Here I try to find, out of 11 crystals of the NiAs type, one whose density is 6.7 g/cm³ within 0.2 g/cm³. Each candidate is calculated separately with r2SCAN in VASP. Below, the candidates are listed with their known mean atomic mass.

| candidate | mean atomic mass (u) |
|---|---|
| PbSe | 143.09 |
| KI | 83.00 |
| PbS | 119.63 |
| InAs | 94.87 |
| BBi | 109.89 |
| PtTe | 161.34 |
| SnSe | 98.84 |
| ZrC | 51.62 |
| TiSe | 63.42 |
| AgCl | 71.66 |
| PbTe | 167.40 |

Earlier results for crystals of the NiAs type show that those with a higher mean atomic mass mostly have a higher density. I used this to choose among the candidates. Starting with PbSe, I obtain a density of 8.0 g/cm³. That is too high, so I take a crystal with a lower mean atomic mass next: PbS, with 119.63 u. It gives 7.4 g/cm³. A linear estimate gives a mean atomic mass of about 92.26 u. The nearest remaining candidate is InAs with 94.87 u, and its result is 6.7 g/cm³. So this crystal is the one I was looking for, found after three runs.